**Searching single layers for a target electron affinity**

Among 8 single layers, we seek one whose electron affinity is 2.4 eV within 0.1 eV, calculating candidates one by one with PBE in GPAW. Structural relaxation preceded these calculations and used rVV10. Earlier calculations provide the band gap of all candidates, as summarized below.

```
candidate  band gap (eV)
CrSiTe3             0.58
GeS                 1.74
MoSe2               1.36
MoTe2               0.99
MnCl3               0.57
AlN                 2.91
WSe2                1.50
WTe2                1.02
```

The choice is guided by earlier results for single layers: in these, a larger band gap mostly comes with a smaller electron affinity.

First, MnCl3 is calculated, giving an electron affinity of 6.1 eV. The value is too high, which points to a larger band gap. The next candidate, AlN at 2.91 eV, gives 2.4 eV. The search therefore ends here, with this crystal as the one sought.